**Na2S (P6_3/mmc): lattice parameter c controlled by pressure**

Which pressure gives Na2S (P6_3/mmc) a lattice parameter c of 5.913 Å, to within 0.040 Å? PBE runs in VASP 6.6.1 settle this. Only the settings 0, 2, 4 and 8 GPa are available for runs.

The search starts at 4 GPa, which gives 6.134 Å. The result so far is too high. As pressure usually shortens the lattice parameters, the search moves to 8 GPa, which yields 5.887 Å. That is within the tolerance. The search stops here, after two runs. Exactly 5.913 Å would lie at about 7.58 GPa, by interpolation between runs.